EuGa4 (I4/mmm): finding the share of Ga replaced by Al that gives the wanted density

This page records a search for the share of Ga replaced by Al that brings the density of EuGa4 (I4/mmm) to 5.605 g/cm³ (tolerance 0.100 g/cm³), using PET-OMat-S in UPET 0.3.1. I have 0, 25, 50, 75 and 100 % to choose from when setting up runs, and nothing in between.

I started at 100 %, which gives 4.058 g/cm³. The next run uses 75 % and gives 4.838 g/cm³. I chose it because the first run, made at the extreme setting, gave a result that was too low, so only settings on one side were left. From a linear estimate over the last two runs, the target should be near 50 %. The nearest setting I can use is 50 %: 5.609 g/cm³. This meets the target of 5.605 g/cm³ within the tolerance, and I stopped after three runs.